**Matching a required transverse speed of sound within crystals that contain tungsten**

The task is to find which of 9 crystals that contain tungsten has a transverse speed of sound of 3.023 km/s, within 0.070 km/s. We calculate the transverse speed of sound one candidate at a time with SevenNet-l3i5 in SevenNet.

Earlier calculations supply the volume per atom for every candidate. The table collects these values.

```
candidate,structure,volume per atom (Å³)
CrWMoN3,R32,9.7
W3Ge2SnO15,Cm,12.3
FeW3,Fm-3m,15.3
WTeO6,P4mm,14.2
WSi3O8,Immm,9.2
Ta2WN3,R32,10.5
VWO5,Cc,11.7
Nb2WCN2,Pm,11.6
Ti3WO8,C222,12.4
```

Among crystals that contain tungsten, those with a larger volume per atom mostly have a lower transverse speed of sound, according to earlier results. We use this to choose the next candidate. First, Ti3WO8 yields 2.580 km/s. To raise the value, we pick a crystal with a smaller volume per atom, Nb2WCN2 at 11.6 Å³. It gives 2.802 km/s. From the last two results, a linear estimate gives a volume per atom of about 10.8 Å³. The closest candidate left is Ta2WN3 (10.5 Å³), which gives 3.067 km/s. This crystal satisfies the target of 3.023 km/s within the tolerance, and the search closes after three runs.